This section describes a search for the pressure that brings the maximum atomic spin moment of NiSnPF (P4/mmm) to 0.720 μB, with a tolerance of 0.007 μB. All runs use TPSS in VASP. Prior to these calculations, all structures were relaxed with PBE. Only the settings 0, 4, 8 and 12 GPa are available for runs.

The first run is made at 0 GPa and gives 0.770 μB.

The first run was made at the extreme setting of the range, and the value obtained there was too high. Only settings on one side remain, so 8 GPa is run next. It gives 0.697 μB.

From a linear estimate based on the last two results, the target is expected near 5.5 GPa. The closest setting that can be used is 4 GPa, where 0.734 μB is obtained.

A setting within the tolerance is not found. The results for the adjacent settings 4 GPa and 8 GPa lie on either side of the target of 0.720 μB, each outside the tolerance. Of the two, 4 GPa is closer, at 0.734 μB. The target is estimated to be reached at about 5.5 GPa by a straight line between them.